Finding a wanted density among crystals that contain zinc

This search asks which of 13 crystals that contain zinc reaches a density of 3.91 g/cm³, within 0.20 g/cm³. The density is computed for a single candidate at each step, with PBEsol in VASP.

Below, each candidate is listed with its mean atomic mass, which we already know.

```
candidate       structure  mean atomic mass (u)
CaZn2BiSb            Pmmm                 100.3
Zn2SiGeP4              Pc                  44.4
Mg3Zn2CdSe6          P31m                  65.8
MgZn4CdO6              C2                  41.2
SrZnO2             P4/mmm                  46.2
ZnTe            rock salt                  96.5
ZnCdO2                R3m                  52.4
Zn3PbSe4            Pm-3m                  89.9
Zn2TeSe                Cm                  84.3
ErZnPb       half-Heusler                 146.6
Hf3ZnGa3Co2           P-6                 103.1
MgSc4ZnO8           F-43m                  28.4
ZnCoSO               P3m1                  43.1
```

In earlier results for crystals that contain zinc, mean atomic mass and density mostly rise together: a higher mean atomic mass tends to mean a higher density.

We start with Mg3Zn2CdSe6, whose density comes out as 4.34 g/cm³. That is too high, so the next candidate should have a lower mean atomic mass: ZnCdO2, with 52.4 u. It gives 6.26 g/cm³. This time the rule of thumb fails: ZnCdO2 takes us further from the target, which shows that the mean atomic mass alone does not decide the outcome. We continue. We need to come down, so we try a lower mean atomic mass: MgSc4ZnO8 at 28.4 u, which gives 3.98 g/cm³. MgSc4ZnO8 meets the target with 3.98 g/cm³, after three runs.